**The density across crystals that contain tantalum and the choice of a candidate**

In this protocol the density of 10 crystals that contain tantalum is calculated one crystal after the other with r2SCAN+D3(BJ) in GPAW until one of them reaches 7.722 g/cm³ within 0.100 g/cm³.

The candidates are listed below together with their mean atomic mass, which is known beforehand.

| candidate | structure | mean atomic mass (u) |
|---|---|---|
| TaAlSe4 | P-6m2 | 87.3 |
| TaSbI | P-6m2 | 143.2 |
| TaNbW2Se4S4 | Pm | 90.5 |
| TaMoSe4 | Cm | 98.8 |
| TaMoTe2Se2 | P3m1 | 115.0 |
| TaPtTe4 | P2/m | 147.7 |
| TaMoS4 | P-3m1 | 67.5 |
| TiTaSe4 | P-3m1 | 90.8 |
| TaSnSe4 | P-3m1 | 102.6 |
| TaWS4 | P-6m2 | 82.2 |

In earlier results for crystals that contain tantalum, those with a higher mean atomic mass have mostly shown a higher density too, and the selection of candidates relies on this.

For TaNbW2Se4S4, with which the search opens, the result is 7.518 g/cm³.

Because the last result is too low, we move to TaMoSe4, whose mean atomic mass of 98.8 u is higher. The calculation yields 7.790 g/cm³.

The search thus ends with TaMoSe4, whose value of 7.790 g/cm³ meets the target within the tolerance. It took two runs.